For AlGaAsP (P3m1), at which biaxial strain in the (0001) plane does the strain normal to the plane come to 0.243 % within 0.050 %? This is settled by LDA calculations in GPAW. The set-up allows -1, -0.5, +0.5 and +1 % only, so any answer has to come from one of these.

We begin at -1 %, which gives 0.487 %. -0.5 % was chosen next because a crystal that is stretched in a plane usually gets thinner across it and the last value was too high. It comes out at 0.241 %. That is near enough to 0.243 %. Search finished after two runs.